Goal: find among 12 crystals of space group P-42m a crystal whose band gap is 0.5 eV, within 0.1 eV. Each candidate was calculated separately with PBEsol in SIESTA.

Each candidate's mean nearest-neighbour distance had been calculated earlier. These values are given below.

| candidate | mean nearest-neighbour distance (Å) |
|---|---|
| ZnCdHg2Te4 | 2.699 |
| Mg3Cd3As4 | 2.703 |
| AlGa2InAs4 | 2.495 |
| Al2InBN4 | 1.777 |
| Mg3Cd3Sb4 | 2.884 |
| LiVCu2S4 | 2.247 |
| Ga4As2PN | 2.200 |
| Al2GaInN4 | 1.950 |
| Si14GePb | 2.388 |
| Y2GaInN4 | 2.098 |
| Si6SnPb | 2.455 |
| HfSn3O8 | 2.051 |

Among crystals of space group P-42m, a larger mean nearest-neighbour distance had mostly gone with a smaller band gap in earlier results, and we chose candidates accordingly.

A first calculation for Si14GePb gave 0.0 eV. The value was below the target. We moved to a smaller mean nearest-neighbour distance and took Ga4As2PN (2.200 Å), which gave 0.0 eV. This was too low, so a crystal with a smaller mean nearest-neighbour distance came next: HfSn3O8, whose mean nearest-neighbour distance is 2.051 Å. It gave 1.5 eV. A linear estimate gave about 2.150 Å for the mean nearest-neighbour distance. The closest candidate left was Y2GaInN4, with 2.098 Å, and it came out at 0.4 eV. That matched the target of 0.5 eV, and no further crystals were checked.